### Locating a prescribed band gap within a set of crystals that contain gallium

The search covers 9 crystals that contain gallium. The target is a band gap of 0.510 eV with a tolerance of 0.040 eV, and each candidate is calculated singly with optB88-vdW in VASP. All calculations start from structures that had been relaxed with PBE+D3(BJ). The table below lists the candidates together with their mean atomic mass, which is already known.

```
candidate          mean atomic mass (u)
Ga2TeSe (P6_3mc)                  86.50
LiGaCl4 (C2/m)                    36.41
Ga2SeS (P-6m2)                    62.62
GaInS2 (P-3m1)                    62.17
GaAuSeS (R3m)                     94.43
Ga2Ag2Se3S (P3m1)                 78.02
Ga7InSe8 (P3m1)                   77.17
GaAuSeS (P-6m2)                   94.43
KGaSeS (P3m1)                     54.96
```

For crystals that contain gallium, the band gap has mostly decreased as the mean atomic mass increased in earlier results. The choice of the next candidate follows this pattern.

First, GaInS2 is examined. Its band gap is 0.916 eV.

This result is too high. A crystal with a higher mean atomic mass is taken next. This is Ga7InSe8, with a mean atomic mass of 77.17 u, and it gives 0.518 eV.

This crystal meets the target of 0.510 eV within the tolerance. Two runs were needed in total.